This memo sets out a search among 8 crystals of space group Imm2 for a Sommerfeld coefficient of 0.66 mJ/(K²·mol of atoms) within 0.04 mJ/(K²·mol of atoms), calculating one candidate at a time with PBEsol+DMFT in w2dynamics 1.1.5 on the bands of Quantum ESPRESSO 7.5. The crystal structures were relaxed beforehand with PBEsol. The DMFT results are for the paramagnetic state at 600 K.

Previous calculations provide the maximum instantaneous d-shell moment for each candidate, as follows.

\begin{tabular}{lr}
\hline
candidate & max. instantaneous moment of a d shell (μB) \\
\hline
TiTaVC3 & 1.745 \\
ZrTiNbN3 & 1.605 \\
ZrVMoN3 & 1.716 \\
ZrHfTiN3 & 1.446 \\
TiTaWC3 & 1.508 \\
ZrCrMoN3 & 2.006 \\
TiTaSiC3 & 1.498 \\
ZrWMoN3 & 1.687 \\
\hline
\end{tabular}

Past results for crystals of space group Imm2 suggest that a larger maximum instantaneous d-shell moment mostly means a larger Sommerfeld coefficient, and this is used to guide the search.

1. Starting with TiTaVC3, the Sommerfeld coefficient comes out at 0.99 mJ/(K²·mol of atoms).
2. Being too high, this points towards a smaller maximum instantaneous d-shell moment. The candidate ZrWMoN3, with a maximum instantaneous d-shell moment of 1.687 μB, gives 1.17 mJ/(K²·mol of atoms).
3. ZrWMoN3 departs from the rule of thumb, its result lying further from the target, so the maximum instantaneous d-shell moment alone is an imperfect guide. Since the value is too high, the search moves to a smaller maximum instantaneous d-shell moment and takes TiTaSiC3 (1.498 μB), which yields 0.64 mJ/(K²·mol of atoms).

This crystal meets the requirement, and no further candidates need checking.